This section looks for the share of S replaced by Se at which the lattice parameter c of NbS (WC type) is 3.37 Å, within 0.01 Å. All runs use PBEsol in the unnamed plane-wave code. The accessible settings are limited to 0, 25, 50, 75 and 100 %, and no intermediate values can be run.

The first run, at 0 %, gives 3.29 Å.
With the first run at the end of the available range and its result too low, all remaining candidates lie on one side. 25 % is tried next and gives 3.33 Å.
A straight line through the last two runs reaches the target at about 50 %. The nearest available setting is 50 %, which gives 3.37 Å.
The search is complete, since this value is within the tolerance.